At which biaxial strain in the (001) plane does the volume per atom of Ba3ZrTi2O9 (Pmm2) reach 14.558 Å³, within 0.030 Å³? This section answers the question with SevenNet-0 calculations in SevenNet. Calculations are available only at 0, +1.2, +2.4 and +3.6 %.

Beginning at 0 %, the calculation returns 14.222 Å³.

So far the value is too low. It is known that stretching a crystal usually gives it more volume. The next run accordingly used +2.4 % and obtained 14.578 Å³.

The value falls within the tolerance, which ends the search after two runs.